The aim is to find, among 14 crystals of two elements, one with a mean nearest-neighbour distance of 2.150 Å, within 0.040 Å. Candidates are calculated one after another with r2SCAN in the unnamed plane-wave code. The mean atomic mass of every candidate is known beforehand:

```
candidate   structure  mean atomic mass (u)
Cu3Ag            Cmmm                  74.6
WMo2           I4/mmm                 125.2
Li7Sn2           Cmmm                  31.8
IrRu3           P-6m2                 123.9
AuPd3      Cu3Au type                 129.1
HfC            P6_3mc                  95.3
GaPt            P2_13                 132.4
IrAs2          P2_1/c                 114.0
InHg          WC type                 157.7
GaGe            I-4m2                  71.2
CrN         rock salt                  33.0
BiSb              R3m                 165.4
SiO2           P3_221                  20.0
TaO2         P4_2/mnm                  71.0
```

Among crystals of two elements, a higher mean atomic mass mostly goes with a larger mean nearest-neighbour distance, according to earlier results. The search uses this as a guide.

The search starts with InHg, which gives 3.152 Å. The value lies above the target, so the next candidate needs a lower mean atomic mass. CrN, with 33.0 u, gives 2.092 Å. That is too low, so the next candidate has a higher mean atomic mass: TaO2, with 71.0 u. It gives 2.002 Å. Contrary to the rule of thumb, TaO2 takes the value away from the target. So the mean atomic mass does not settle everything. The search proceeds. Since the value is too low, HfC is chosen next for its higher mean atomic mass, 95.3 u. It gives 2.154 Å. That settles it: this is the crystal that was looked for.